Locating a prescribed density within a set of crystals of space group R3m

Out of 13 crystals of space group R3m, one is sought whose density equals 7.63 g/cm³ within 0.20 g/cm³. The density is computed candidate by candidate with PBE in the unnamed plane-wave code. The table below lists the candidates together with their mean atomic mass, which is already known.

| candidate | mean atomic mass (u) |
|---|---|
| ZnInTlO4 | 64.08 |
| GaAlP2 | 39.66 |
| Ga2SbN | 68.80 |
| GaAlSb2 | 85.06 |
| InB3Sb2P2 | 56.59 |
| Si3C | 24.07 |
| Cd2TeSe | 107.85 |
| Al2Ga3As4P | 59.38 |
| GaFeAs2O6 | 37.14 |
| Si4Ge2SnC3 | 41.23 |
| GaAlAs2 | 61.64 |
| AlIn3As2P2 | 72.90 |
| Pb4TeSe3 | 149.16 |

The choice among candidates rests on a trend seen earlier for crystals of space group R3m. There, a higher density mostly accompanies a higher mean atomic mass.

For the first candidate, Al2Ga3As4P, the density is 4.28 g/cm³. The result is below the target. Moving to a higher mean atomic mass leads to Pb4TeSe3, whose mean atomic mass is 149.16 u. The calculation gives 7.75 g/cm³. This crystal is therefore the one sought, and the search ends.